## Finding the strain along [0001] under uniaxial stress that gives GaInO3 (R-3) the wanted minimum direct gap

The aim of this search is the strain along [0001] under uniaxial stress that brings the minimum direct gap of GaInO3 (R-3) to 1.852 eV within 0.007 eV. All runs use PBEsol in VASP 6.6.1. I have set up calculations at -0.8, 0, +0.8 and +1.6 % only. Settings between these values are not possible.

At +1.6 % I get 1.750 eV.

First run: extreme setting, value too low. Remaining settings lie on one side. Run at 0 % gives 1.852 eV. That is close enough to the target of 1.852 eV, and the search ends here.